### What biaxial strain in the (010) plane gives BN (Fmm2) the in-plane stress we want?

The aim is to find the biaxial strain in the (010) plane that gives BN (Fmm2) an in-plane stress of 5.40 GPa, within 1.00 GPa. This is worked out with a series of calculations using rev-vdW-DF2 in VASP 6.6.1. The possible settings are -1, -0.5, +0.5 and +1 %. Runs at other values are not an option.

The search opens at -1 %, with a result of -11.34 GPa. Physics gives a clear hint here, since more stretching needs more tensile stress. As the value so far is too low, the next step is +0.5 %, which yields 5.25 GPa. This meets the target of 5.40 GPa within the tolerance, so no further runs are needed. In all, the search took two runs.